Searching crystals of three elements for a given effective electron mass

Which of 11 crystals of three elements has an effective electron mass of 0.571 mₑ, within 0.010 mₑ? To answer this, the candidates are calculated one at a time with LDA in ABINIT. The structures used here come from an earlier relaxation with PBEsol. For each candidate, the minimum direct gap is already known from earlier calculations. The following table gives these values.

```
candidate        minimum direct gap (eV)
ZrSi5C6 (P3m1)                       0.7
KInTe2 (I4/mcm)                      1.0
HfSi5C6 (P3m1)                       1.1
Ga3P2N (Cmc2_1)                      1.6
GaAlSb2 (I-42d)                      0.6
TaSbO5 (Amm2)                        1.8
ZnPbO2 (P4/nmm)                      1.1
BaTiO3 (P4mm)                        2.2
BaTeO4 (F-43m)                       2.0
Hg2IBr (I4mm)                        2.1
ScAl3O6 (R3)                         5.2
```

The choice is guided by earlier results. For crystals of three elements, those with a larger minimum direct gap mostly show a larger effective electron mass.

The search starts with ScAl3O6. It gives 2.430 mₑ. The value is too high. So the search moves to a smaller minimum direct gap. The next candidate is Ga3P2N (1.6 eV), which gives 0.354 mₑ. On a straight line through the last two points, the target lies at a minimum direct gap of about 2.0 eV. BaTeO4, with 2.0 eV, is nearest among those left. Its result is 0.345 mₑ. The result for BaTeO4 moved away from the target. This goes against the rule of thumb. So the minimum direct gap is not all that counts. The search goes on. To raise the result, we chose BaTiO3, whose minimum direct gap is larger (2.2 eV). This gives 0.577 mₑ. That matches the target. No further crystal needs to be checked.